Calculations with PBEsol in the unnamed plane-wave code serve to find the share of Ga replaced by In at which the electronic permittivity of Ga2C3N6 (R-3c) equals 4.49 within 0.02. Runs could be performed at 0, 25, 50, 75 and 100 % and at no other settings.

A first calculation at 50 % gives 4.39.

This is too low, and a single run does not show which way to go, so a second run is made at 25 %. It gives 4.50. This falls within the tolerance, which concludes the search.